We search 11 crystals of space group Pm-3m for one with a longitudinal speed of sound of 3.09 km/s. A deviation of up to 0.10 km/s is accepted. Each candidate is calculated in turn with PBE in GPAW. For every candidate, the mean atomic mass is known beforehand. The following table gives it.

| candidate | mean atomic mass (u) |
|---|---|
| BaSr3S4 | 66 |
| Sc3InB | 52 |
| K3NaH4 | 18 |
| CeB6 | 29 |
| Sc3TlC | 70 |
| Na4I3Cl | 64 |
| Sc3AlSi | 38 |
| Ba3PbTe4 | 141 |
| Mg8Si3Sn | 33 |
| Sb | 122 |
| Ge | 73 |

Within crystals of space group Pm-3m, crystals with a higher mean atomic mass mostly show a lower longitudinal speed of sound. This comes from earlier results. It guides which candidate we try.

1. We start with Sc3TlC. The calculation gives 5.81 km/s.
2. This result is too high. A crystal with a higher mean atomic mass is tried next. That is Ba3PbTe4, with a mean atomic mass of 141 u. It gives 3.05 km/s.

The value meets the target of 3.09 km/s. The search ends with this crystal.